The biaxial strain in the (0001) plane required for a target mean nearest-neighbour distance of Ga3InSe3S (P3m1)

Which biaxial strain in the (0001) plane gives Ga3InSe3S (P3m1) a mean nearest-neighbour distance of 2.496 Å, within 0.001 Å? Runs with PBE+D3(BJ) in Quantum ESPRESSO settle the question. Calculations are available only at the following settings: -1.6, -0.8, 0, +0.8 and +1.6 %.

The search begins at 0 %, with a result of 2.489 Å. It is known that stretching a crystal usually moves its atoms apart. As the value is too low, the search moves to +1.6 % and obtains 2.503 Å. A straight line through the two latest runs gives about +0.80 %. Rounded to the nearest setting, +0.8 %, the run yields 2.496 Å. The result meets the target of 2.496 Å within the tolerance, so no further run is needed. The search took three runs.

The runs appear in the table below in the order in which they were carried out.

```
strain (%)	mean nearest-neighbour distance (Å)
0	2.489
1.6	2.503
0.8	2.496
```